Question: which of 10 crystals of four elements reaches an elastic constant C12 of 64.2 GPa, to within 4.0 GPa? Candidates are run one after another with PBEsol in VASP. The table below lists the formation energy of each candidate, as found in earlier calculations.

```
candidate   structure  formation energy (eV/atom)
AlGaTlP3         P3m1                      -0.208
MnZnC2O6          R-3                      -1.486
Sr2YFeO6        Fm-3m                      -2.567
TiNbAlC         P-6m2                      -0.705
GeSnSeS           R3m                      -0.343
Y2ScAlO6       P4/mmm                      -3.225
LaVBN          P4/nmm                      -0.841
LiMgAgSn        F-43m                      -0.300
Al4Ga2As5P       P3m1                      -0.403
Ba2ZrTiO6        P4mm                      -3.309
```

In earlier results for crystals of four elements, the ones with a higher formation energy have mostly had a lower elastic constant C12. We use this to pick the next candidate.

1. Starting with Al4Ga2As5P, we get 50.5 GPa.
2. The result is below the target, so the next candidate should have a lower formation energy. LaVBN, with -0.841 eV/atom, comes out at 157.5 GPa.
3. Too high. We move to a higher formation energy and try TiNbAlC (-0.705 eV/atom), which gives 94.0 GPa.

After three runs, the search ends without a match. Going by the results so far and the rule behind the search, the crystal we want should have a formation energy between -0.705 eV/atom and -0.403 eV/atom, but none of the untried candidates falls in that range. The nearest result was Al4Ga2As5P's, at 50.5 GPa.